Which of the 9 crystals with the rock-salt structure has a Young's modulus within 2.00 GPa of 105.95 GPa? I calculated the candidates in turn with PET-OMat-S, using UPET.

The volume per atom of each candidate is known from earlier calculations and is listed below.

```
candidate  volume per atom (Å³)
LaSb                       35.1
LaP                        27.7
LuBi                       30.4
ScS                        17.8
LaAs                       29.7
ScSb                       25.6
ZrSi                       19.7
GeTe                       27.0
SrTe                       38.0
```

Earlier results for crystals with the rock-salt structure show that those with a larger volume per atom mostly have a lower Young's modulus, and this is used to guide the choice of candidates.

1. The first candidate is LaAs, with a calculated Young's modulus of 90.76 GPa.
2. That is too low, so the next candidate should have a smaller volume per atom: ScSb, at 25.6 Å³. It gave 81.67 GPa.
3. The result for ScSb moved away from the target, against the rule of thumb, so the volume per atom is evidently not all that counts. Since the result is below the target, I chose a crystal with a smaller volume per atom, namely ScS (17.8 Å³), which gave 105.31 GPa.

This is the crystal in question, and the search ends after three runs.